The task is to find the biaxial strain in the (100) plane at which BaTiO3 (P4mm) has a minimum direct gap of 2.242 eV. A deviation of 0.006 eV is allowed. Each run is a calculation with PBEsol, done in the unnamed code. The runs can be done at -1, -0.5, 0, +0.5 and +1 %. No other settings are possible.

The first run is at 0 %. It gives 2.218 eV.

The value falls short of the target. A second point is needed to see the trend. At +0.5 % we get 2.244 eV.

This value is close enough to the target of 2.242 eV. The search stops here.

The exact target of 2.242 eV would lie at about +0.462 %, by interpolation between the runs.